This section searches 13 films that contain indium for a crystal with a surface energy of 0.445 J/m², allowing a deviation of 0.040 J/m². Calculations with SevenNet-0 in SevenNet are carried out for one candidate after another. For each candidate, the mean nearest-neighbour distance has already been calculated. These values are given in the table that follows.

```
candidate          crystal structure    film  mean nearest-neighbour distance (Å)
AlInAsP(11-20)                   R3m   8.2 Å                                 2.42
GaIn4As4P(010)                  Imm2   8.4 Å                                 2.58
InNi2Sb(100)                  Pmn2_1   5.8 Å                                 2.55
In2Ge2O7(110)                   C2/m  15.9 Å                                 1.84
InAlN2(10-10)                   R-3m   5.4 Å                                 1.96
AlInO3(010)                       Cc  12.3 Å                                 1.82
ScAl2InO6(010)                P2_1/c   5.1 Å                                 1.80
AlIn2Sb3(100)                  I-4m2   4.5 Å                                 2.74
ZrTiInN(11-20)                 P-6m2   6.4 Å                                 2.31
Al2In2S5O(100)                    C2   4.5 Å                                 2.27
AlGaIn3P5(11-20)                 R3m   4.0 Å                                 2.41
Ga2InSb2As(11-20)               P3m1   4.3 Å                                 2.58
Y2Sc2InN5(110)                I4/mmm   7.1 Å                                 2.27
```

In earlier results for films that contain indium, those with a larger mean nearest-neighbour distance mostly had a lower surface energy. The search relies on this trend when choosing candidates.

The first calculation is made for AlInAsP(11-20) and yields 0.557 J/m².

Since the result is above the target, a crystal with a larger mean nearest-neighbour distance is chosen next. This is InNi2Sb(100), whose mean nearest-neighbour distance is 2.55 Å, and its result is 0.859 J/m².

The value for InNi2Sb(100) runs against the expected trend and lies further from the target. Other factors besides the mean nearest-neighbour distance play a part, and the search continues. Because the last result is too high, the search moves to a crystal with a larger mean nearest-neighbour distance, namely AlIn2Sb3(100) (2.74 Å). The result is 0.296 J/m².

This is too low, so the next candidate should have a smaller mean nearest-neighbour distance: GaIn4As4P(010), with 2.58 Å. It gives 0.431 J/m².

This crystal meets the target of 0.445 J/m² within the tolerance, and the search ends after four runs.